For FePt (P4/mmm), the biaxial strain in the (001) plane is sought at which the density equals 15.886 g/cm³ to within 0.006 g/cm³. Each run uses PET-OMat-S in UPET. Calculations are available only at 0, +0.5, +1 and +1.5 %.

The search begins at 0 %, with a result of 16.016 g/cm³. So far the value is too high. The next setting, +1 %, is chosen on the side indicated by the fact that stretching a crystal usually lowers its density, and it gives 15.928 g/cm³. Drawing a straight line through the last two results gives about +1.48 % for the target. We use +1.5 %, the nearest available setting, and obtain 15.889 g/cm³. This run is within the tolerance, and the search concludes after three runs.